A screen of crystals of space group Pnma for a target effective hole mass

The question is which of 10 crystals of space group Pnma has an effective hole mass of 1.3 mₑ, within 0.1 mₑ. The effective hole mass is calculated for one candidate at a time with PBE in CP2K 2026.2. The structures used here come from an earlier relaxation with PBEsol.

Each candidate has a band gap from earlier calculations. These values are collected in the table.

| candidate | band gap (eV) |
|---|---|
| AlHO2 | 6.001 |
| Al2SnO5 | 2.698 |
| ScHO2 | 4.721 |
| ZrGeO3 | 2.136 |
| HfSnO3 | 2.377 |
| LaScS3 | 1.733 |
| PbF2 | 4.234 |
| Sc2SnO5 | 3.148 |
| YHO2 | 5.056 |
| MgZrO3 | 4.133 |

This search draws on earlier results for crystals of space group Pnma. In those, the effective hole mass was mostly larger when the band gap was larger. The next candidate is chosen accordingly. The search starts with ScHO2. The result is 2.1 mₑ. The target is lower. Hence MgZrO3 is tried, whose band gap is smaller at 4.133 eV. Its value is 0.9 mₑ. The linear estimate from the last two results is a band gap of roughly 4.329 eV. PbF2, with 4.234 eV, is the closest of those left, and its result is 1.7 mₑ. The search ends without a match. The results so far and the rule that guided the search place the wanted band gap between 4.133 eV and 4.234 eV. No untried candidate has a band gap in that range. The closest result was that of PbF2, at 1.7 mₑ.